Tuning the band gap of LiNbO3 (R-3c) through the pressure

To find the pressure at which LiNbO3 (R-3c) attains a band gap of 2.57 eV, within 0.01 eV, we performed a series of LDA calculations with VASP 6.6.1. Prior to these calculations, the crystal structures were relaxed with PBEsol. Since runs are possible only at 0, 1.5, 3, 4.5 and 6 GPa, the answer is restricted to these values.

The search started from 1.5 GPa, which gives a value of 2.54 eV.

Being too low, this result called for a second run to establish the direction of change. At 3 GPa, we obtain 2.57 eV.

This value lies within the tolerance, so the search was complete after two runs.